# Picking one of the crystals that contain arsenic by its maximum zone-centre phonon frequency without LO shift

Our task is to find a crystal. It should have a maximum zone-centre phonon frequency without LO shift of 326 cm⁻¹, within 20 cm⁻¹. The candidates are 13 crystals that contain arsenic, and we calculate them one by one with PET-MAD-S 1.6 in UPET. For each candidate, the bulk modulus has been calculated before. These values are collected below.

```
candidate          bulk modulus (GPa)
Mg2AsN3 (Cmc2_1)                134.9
Al2Ga3SbAs4 (R3m)                61.2
AlGa4Sb4As (Cm)                  51.7
Al4AsP3 (R3m)                    76.6
Ga5BAs2N4 (P3m1)                139.6
Al6BAs6P (Imm2)                  74.7
Al4Sb2AsP (P3m1)                 60.9
Ga2SnPbAs2P2 (Cm)                60.9
Al4In2As5N (P3m1)                72.2
Na3Li3As2 (P3m1)                 26.1
Sc4AsN3 (Cm)                     80.9
GaBAsN (R3m)                    142.0
AlIn2AsN2 (Imm2)                109.3
```

The bulk modulus is a good guide here. For crystals that contain arsenic, earlier results show that a higher bulk modulus mostly means a higher maximum zone-centre phonon frequency without LO shift. We choose candidates with this in mind.

We start with Al2Ga3SbAs4. The calculation gives 372 cm⁻¹. The result is above what we want. We turn to AlGa4Sb4As, which has a lower bulk modulus of 51.7 GPa. Its calculation gives 323 cm⁻¹. This crystal is the one we wanted. The search ends after two runs.